For AlSb (zinc blende), the biaxial strain in the (110) plane is to be found at which the volume per atom equals 29.436 Å³ within 0.060 Å³. Runs are made with r2SCAN in the unnamed code. The available settings are restricted to -1.5, -0.75, 0, +0.75 and +1.5 %.

A first calculation is made at −0.75 %, with the result 29.161 Å³. Because stretching a crystal usually gives it more volume, a value that is too low indicates on which side the search should continue. Accordingly, 0 % is tried next, and 29.466 Å³ is obtained. Agreement with the target within the tolerance is reached, and the search is closed, two runs having been made.